A target band gap of 1.179 eV for TiS2 (I-42d), within 0.010 eV, is approached by varying the pressure, with each run computed using PBEsol in Quantum ESPRESSO. Only the settings 0, 0.5, 1 and 1.5 GPa were accessible to the calculations.

An initial run at 0 GPa yields 1.382 eV. The value from the first run at an extreme setting was found to be too high, which left settings on one side only. 1 GPa was taken next and gave 1.236 eV. A straight line through the last two runs reaches the target at about 1.39 GPa. The nearest available setting, 1.5 GPa, gives 1.182 eV. The result falls within the tolerance, and the search was terminated at this point.